Our goal here is a density of 5.15 g/cm³ for ZnSiN2 (R3m), within 0.02 g/cm³. We vary the pressure and calculate each setting with CHGNet 0.3.0+D3(BJ) in the chgnet package. The settings we can actually compute are 0, 5, 10 and 15 GPa, and that is the full list.

Running first at 0 GPa, we get 4.80 g/cm³.

Right now we are too low. Here the physics helps: pressure raises the density. That points us to 5 GPa, which gives 4.91 g/cm³.

A straight line through the last two runs hits the target at about 15.9 GPa. The nearest setting we can use is 15 GPa, and it gives 5.15 g/cm³.

We are within the tolerance now, so we can stop. In total it takes three runs.